For CoRu3 (Imm2) we search for the strain along [010] under uniaxial stress that gives a Fermi velocity of 3.971 ×10⁵ m/s within 0.010 ×10⁵ m/s. Each run is a PBEsol calculation in Quantum ESPRESSO. The setup allows runs at -3, -1.5, 0, +1.5 and +3 % and at nothing in between.

Starting point: −3 %, which gives 4.063 ×10⁵ m/s. The first run sat at one end of the available range and came out too high, so only settings on one side remain. The next run uses −1.5 % and gives 4.010 ×10⁵ m/s.

From the last two runs, a straight line predicts the target at roughly −0.4 %. The nearest setting on offer is 0 %. It yields 3.971 ×10⁵ m/s. That is within the tolerance, so the search ends here.